The exercise asked which of 11 germanium-doped crystals had a maximum gap near the Fermi level of 1.41 eV, within 0.10 eV. The maximum gap near the Fermi level was calculated with r2SCAN in VASP, one candidate at a time. From earlier calculations, the distance to the site's neighbours was available for all candidates, as shown here.

```
candidate  crystal structure                      defect  mean distance to neighbours (Å)
BPS4                     I-4  Ge-doped, cell of 30 atoms                            2.370
ScTaSi2O8              I-4m2  Ge-doped, cell of 36 atoms                            1.725
ScGa2InO6                 R3  Ge-doped, cell of 40 atoms                            1.998
Sc3InN4               I4/mmm  Ge-doped, cell of 32 atoms                            2.208
B3AsP2                  Pmm2  Ge-doped, cell of 24 atoms                            2.268
Ga2AsP                 P-4m2  Ge-doped, cell of 32 atoms                            2.404
AlGa3Sb4               P-43m  Ge-doped, cell of 32 atoms                            2.719
CaAs2O6                P-31m  Ge-doped, cell of 27 atoms                            1.892
AlN                 wurtzite  Ge-doped, cell of 48 atoms                            2.267
GaIn2P3                 P3m1  Ge-doped, cell of 24 atoms                            2.406
SiO2                P4_2/mnm  Ge-doped, cell of 24 atoms                            1.856
```

For germanium-doped crystals, earlier results indicated that a larger distance to the site's neighbours mostly went with a smaller maximum gap near the Fermi level. We used this to choose among the candidates. The first candidate was Ge-doped CaAs2O6, whose maximum gap near the Fermi level came out as 4.34 eV. Since the last result was too high, a candidate with a larger distance to the site's neighbours was taken. For Ge-doped GaIn2P3 (2.406 Å), 0.90 eV was obtained. Drawing a straight line through the last two results, we estimated that the target lay at a distance to the site's neighbours of about 2.330 Å. The closest remaining candidate was Ge-doped BPS4 (2.370 Å), which gave 1.85 eV. The last value exceeded the target, so Ge-doped Ga2AsP, with its larger distance to the site's neighbours of 2.404 Å, was calculated next, giving 1.35 eV. The result was within the tolerance of the target, which identified this crystal as the one sought.